For GaInN2 (P6_3mc), which pressure gives a density of 6.92 g/cm³? A result within 0.02 g/cm³ counts. We find out with SevenNet-0 in SevenNet. The calculations can be done at 0, 2, 4, 6 and 8 GPa. No other settings are available.

The first try is at 0 GPa, and it gives 6.74 g/cm³.

With the value too low, we look to what we know: pressure raises the density. This points to 4 GPa, which gives 6.93 g/cm³. This is close enough to the target of 6.92 g/cm³, and we stop after two runs.